A search among crystals that contain niobium for a chosen shear modulus

Among 9 crystals that contain niobium, I wanted to find one with a shear modulus of 127.68 GPa, allowing 2.00 GPa. Rather than calculating all of them, I computed the shear modulus with PET-OMat-S in UPET 0.3.1 for one candidate after another. For each candidate I already have the formation energy from previous calculations, which the following table lists.

```json
[
  {"candidate": "Nb4Cr2C3 (P-3m1)", "formation energy (eV/atom)": -0.2881},
  {"candidate": "Ta2Nb4CN2 (C2)", "formation energy (eV/atom)": -0.7690},
  {"candidate": "NbSi2Ge2C (Imm2)", "formation energy (eV/atom)": 0.2707},
  {"candidate": "Zr2Nb3N5 (P-6m2)", "formation energy (eV/atom)": -1.2566},
  {"candidate": "Hf2Nb4B4C (C2)", "formation energy (eV/atom)": -0.5818},
  {"candidate": "NbMo3 (Fm-3m)", "formation energy (eV/atom)": -0.0727},
  {"candidate": "NbW2C3 (P6_3/mmc)", "formation energy (eV/atom)": -0.0504},
  {"candidate": "TaNbSi4 (F222)", "formation energy (eV/atom)": -0.5111},
  {"candidate": "Hf2Nb2PC2N (I4/mmm)", "formation energy (eV/atom)": -0.7773}
]
```

In earlier results for crystals that contain niobium, the formation energy and the shear modulus have mostly moved in opposite directions, a higher formation energy going with a lower shear modulus. I follow this trend in picking the next candidate.

1. A first calculation, for NbW2C3, gives 72.53 GPa.
2. This is too low, so I turned to a crystal with a lower formation energy: Ta2Nb4CN2, whose formation energy is −0.7690 eV/atom. It gives 102.27 GPa.
3. The result is below the target. Moving to a lower formation energy, I took Zr2Nb3N5, at −1.2566 eV/atom, which gives 167.55 GPa.
4. On a linear estimate, the target corresponds to a formation energy of about −0.9588 eV/atom. Among the candidates not yet tried, Hf2Nb2PC2N is closest with −0.7773 eV/atom. Its result is 128.88 GPa.

I stop here, since this crystal meets the target of 127.68 GPa.